Among 12 crystals that contain nitrogen I want to find one with a minimum direct gap of 4.5 eV, within 0.1 eV. The minimum direct gap is computed with B3LYP in VASP for one candidate after another. The geometries used here come from an earlier relaxation with LDA, which is a different method. The table below lists the mean atomic mass of each candidate, which is already known.

| candidate | structure | mean atomic mass (u) |
|---|---|---|
| ScAlN2 | P-6m2 | 24.99 |
| ZnGeN2 | R3m | 41.51 |
| AlGa2N3 | P3m1 | 34.74 |
| HfSi5N8 | I-4 | 30.78 |
| Hf2SiN4 | Pm | 63.01 |
| Zr2SiN4 | Pm | 38.08 |
| SiC2N4 | Pm | 15.45 |
| ZrSi5N8 | I-4 | 24.55 |
| ZnSiN2 | R3m | 30.37 |
| TiSi5N8 | I-4 | 21.45 |
| Ge2SiN4 | Pm | 32.77 |
| Si5GeN8 | I-4 | 23.22 |

Within crystals that contain nitrogen, earlier results point to a trend: the mean atomic mass and the minimum direct gap mostly move in opposite directions. I choose the next candidate with this in mind.

For ZnGeN2, the first candidate, I find 1.0 eV. Since the value lies below the target, I choose a crystal with a lower mean atomic mass. This is SiC2N4 (15.45 u), which gives 4.5 eV. That meets the target 4.5 eV within the tolerance, so the search ends with this crystal.